We calculate the mean nearest-neighbour distance of 12 crystals of space group R3m that contain antimony one by one with PBE in VASP until one lands within 0.0200 Å of 2.6070 Å. Each candidate's mean atomic mass is already known and appears below.

```
candidate,mean atomic mass (u)
AlIn3Sb3N,93.8
FeSbO3,45.1
Ga2SbP,73.0
AlInSbN,69.4
Al3GaSbAs3,62.1
Al2SbP,51.7
Al4Sb3As3P4,58.7
Ga2In3Sb3As2,99.9
GaIn2BSb4,99.7
GaSbAs2,85.3
Al4InSb5,83.2
In2SbP,95.6
```

The choice draws on earlier results for crystals of space group R3m that contain antimony: where the mean atomic mass is higher, the mean nearest-neighbour distance is mostly larger as well.

We start with GaSbAs2, which gives 2.5691 Å.

The value undershoots, so we select AlIn3Sb3N, whose mean atomic mass of 93.8 u is higher. This gives 2.3604 Å.

AlIn3Sb3N breaks the rule of thumb and moves the value away from the target. Other factors besides mean atomic mass clearly matter, so the search proceeds. To raise the value, we pick a crystal with a higher mean atomic mass, Ga2In3Sb3As2 at 99.9 u. It gives 2.6911 Å.

A straight line through the last two results puts the target at a mean atomic mass of about 98.3 u. The closest remaining candidate is GaIn2BSb4, at 99.7 u, and it gives 2.5982 Å.

That result matches the target within the tolerance, and this crystal is the one the search looks for.